Which of 11 crystals of space group P4mm that contain platinum comes to a density of states near the Fermi level of 0.69 states/eV per atom, within 0.03 states/eV per atom, is found by calculating the candidates one after another with PBE in CP2K.

Here is the mean nearest-neighbour distance for each candidate, as found in earlier calculations.

```
candidate	mean nearest-neighbour distance (Å)
AlPt2Ir2As	2.46
NiPtRu2	2.63
Al3NiPtIr	2.57
Ti2CuPt	2.64
CuPtIrRu	2.66
Ni3PtSi2Ge2	2.39
Ni3PtSi4	2.34
ZrTaZnPt	2.81
NiPtSi2	2.38
NiPtSiGe	2.48
Al2CuPt	2.58
```

Previous results for crystals of space group P4mm that contain platinum point to a pattern. Those with a larger mean nearest-neighbour distance tend to have a higher density of states near the Fermi level, and this pattern steers the search. Starting with NiPtSiGe, we find a density of states near the Fermi level of 0.28 states/eV per atom. This is too low, so the next candidate should have a larger mean nearest-neighbour distance: CuPtIrRu, with 2.66 Å. It gives 0.73 states/eV per atom. A straight line through the last two results puts the target at a mean nearest-neighbour distance of about 2.64 Å. Of the candidates left, Ti2CuPt comes nearest (2.64 Å), and it gives 0.67 states/eV per atom. Ti2CuPt meets the target with 0.67 states/eV per atom, after three runs.